My aim was to find the shear strain between [001] and [010] for which the band gap of Al4As3P (Amm2) comes to 1.64 eV with an accuracy of 0.02 eV. I did this with HSE06@PBE in GPAW 26.7.0. The crystal structures used here had already been relaxed with PBEsol. I could only run the calculations at 0, +1.8, +3.6 and +5.4 %.

I started at 0 % and got 1.98 eV. Since I had started at one end of the range and the result was too high, I could only move in one direction. I chose +1.8 % next, and it gave 1.90 eV.

To go further in the same direction, I ran +3.6 % next and obtained 1.77 eV. From a linear estimate based on the last two runs, the target should be at about +5.4 %. I ran the closest available setting, +5.4 %, and got 1.65 eV. Because this result is within the tolerance of the target, I did not need any further runs.